Which of 16 crystals that contain titanium reaches a density of 6.1 g/cm³, within 0.1 g/cm³? To answer this, the density is calculated with MACE-MPA-0+D3(BJ) in MACE 0.3.16, one candidate after another.

Already known for each candidate is the mean atomic mass, which the following table lists.

| candidate | structure | mean atomic mass (u) |
|---|---|---|
| Sr2TiPbO6 | I4/m | 53 |
| ZrTi5N4O6 | Cm | 30 |
| Ba2ZrTiO6 | P4/mmm | 51 |
| TiNiSn | half-Heusler | 75 |
| Sr2TiSnO6 | P4/mmm | 44 |
| TiSiO4 | I4_1md | 23 |
| TiGe3O8 | C2/m | 33 |
| ZrTi3Ni4Ge4 | P-43m | 63 |
| TiO2 | fluorite | 27 |
| LiHfTiBiO6 | F-43m | 54 |
| KScTi2O6 | P4/mmm | 28 |
| ZrTi2Pb3O9 | Pm | 64 |
| ZrTiPb2O6 | Cm | 65 |
| Ba4Hf2TiSnO12 | I4/mmm | 63 |
| TiO2 | Pbca | 27 |
| TiPbTeO2 | P4/mmm | 83 |

For crystals that contain titanium, earlier results indicate that a higher mean atomic mass mostly comes with a higher density. This relation is used to direct the search.

The search opens with ZrTiPb2O6, for which the density comes to 7.7 g/cm³. The result lies above the target, so the next candidate should have a lower mean atomic mass. This is Sr2TiSnO6, whose mean atomic mass is 44 u, and it yields 5.7 g/cm³. A straight line through the last two results puts the target at a mean atomic mass of about 48 u. Among the remaining candidates, Ba2ZrTiO6 comes nearest, with 51 u, and it gives 6.1 g/cm³. This is accordingly the crystal that the search set out to find.